At which share of Al replaced by Sc does the lattice parameter c of AlGaO3 (R-3) reach 13.357 Å, within 0.020 Å? We answer this with PBEsol calculations in VASP. Keep in mind that runs can be done at 0, 25, 50, 75 and 100 % and nowhere in between.

A first run at 100 % gives 13.822 Å. The first result, taken at an end of the range, was too high. That leaves settings on one side only, so we go on with 50 %, which yields 13.410 Å. Right direction, but not far enough. The next run, at 0 %, gives 13.259 Å. From the last two runs, a linear estimate puts the target at about 32 %. At 25 %, the nearest available setting, the result is 13.369 Å. The result is within the tolerance, so no more runs are needed. The search took four runs.

Here are all the runs from this text, in the order they were carried out.

```
share replaced (%)	c (Å)
100	13.822
50	13.410
0	13.259
25	13.369
```